We look among 9 crystals that contain magnesium for one whose transverse speed of sound is 2.036 km/s, to within 0.080 km/s. Each candidate is calculated separately with PET-MAD-S 1.6 in UPET. Here is the mean nearest-neighbour distance of each candidate, known from earlier calculations:

| candidate | mean nearest-neighbour distance (Å) |
|---|---|
| MgZn3Si2Sn2N8 (C2) | 1.870 |
| MgTiB4 (Immm) | 1.972 |
| MgSnN2 (R3m) | 2.045 |
| Mg6AlSn (P-6m2) | 3.087 |
| MgGeCS (Pmm2) | 2.103 |
| MgCdHg2S4 (Pmm2) | 2.506 |
| MgCdSi2As4 (I-4) | 2.431 |
| Mg3Te2Se (P3m1) | 2.686 |
| Mg2Zn2H5F3 (Cm) | 1.844 |

Earlier results on crystals that contain magnesium link the two properties. Where the mean nearest-neighbour distance is larger, the transverse speed of sound is mostly lower, and this guides which candidate to try. Mg2Zn2H5F3 first. Its transverse speed of sound is 2.841 km/s. Above target. Next is MgGeCS, with a larger mean nearest-neighbour distance of 2.103 Å. Result: 3.672 km/s. MgGeCS moves us away from the target instead of toward it. The mean nearest-neighbour distance alone does not settle it. We go on searching. Since that is too high, we pick a crystal with a larger mean nearest-neighbour distance, namely Mg3Te2Se at 2.686 Å. It gives 2.015 km/s. This crystal meets the condition, and the search ends here.